Locating the pressure at which V2MnO6 (C2/m) attains a target density

For V2MnO6 (C2/m), the pressure required for a density of 4.54 g/cm³ within 0.04 g/cm³ is located by successive PBE runs in VASP 6.6.1. Calculations are available only at the following settings: 0, 4, 8, 12 and 16 GPa.

At 0 GPa, the initial calculation yields 3.42 g/cm³. The current value is too low. Since pressure raises the density, the next run uses 4 GPa and gives 4.25 g/cm³. Proceeding in the same direction to 12 GPa gives 4.54 g/cm³. With this result inside the tolerance, the search concludes after three runs.

The table below lists every run in the sequence in which it was carried out.

```
pressure (GPa),density (g/cm³)
0,3.42
4,4.25
12,4.54
```